Goal: find which of 11 crystals of four elements has a formation energy of -0.400 eV/atom, within 0.050 eV/atom. We calculate the formation energy one candidate at a time with r2SCAN+rVV10 in VASP 6.6.1. Below, the table gives each candidate with its volume per atom from earlier calculations.

<table>
<tr><th>candidate</th><th>structure</th><th>volume per atom (Å³)</th></tr>
<tr><td>Ta3Ge2Pb3C4</td><td>P3m1</td><td>18.931</td></tr>
<tr><td>CsNaTa2O6</td><td>Amm2</td><td>13.140</td></tr>
<tr><td>Mg2AsPSe6</td><td>R3</td><td>24.348</td></tr>
<tr><td>HfWSe2S2</td><td>P3m1</td><td>21.686</td></tr>
<tr><td>Pb4Sb2Te2S5</td><td>R-3m</td><td>27.719</td></tr>
<tr><td>Na2Cu2TeSe</td><td>P4mm</td><td>20.250</td></tr>
<tr><td>Cr2SCl2O</td><td>Pmm2</td><td>18.125</td></tr>
<tr><td>GeBiSbTe4</td><td>R3m</td><td>31.942</td></tr>
<tr><td>GeBi3SbSe7</td><td>P3m1</td><td>27.466</td></tr>
<tr><td>GaGe2SbTe5</td><td>R3m</td><td>28.692</td></tr>
<tr><td>GeSn2Se3S3</td><td>Cm</td><td>23.567</td></tr>
</table>

Earlier results for crystals of four elements show that those with a larger volume per atom mostly have a higher formation energy. This guides the choice of candidates.

1. First candidate: HfWSe2S2. Its formation energy comes out at -1.066 eV/atom.
2. We need a higher value and turn to Mg2AsPSe6, with a larger volume per atom of 24.348 Å³. It returns -0.667 eV/atom.
3. From the last two results, a straight line places the target at a volume per atom of about 26.129 Å³. GeBi3SbSe7, with 27.466 Å³, lies closest and yields -0.359 eV/atom.

We stop at GeBi3SbSe7, whose value of -0.359 eV/atom meets the target. The search takes three runs.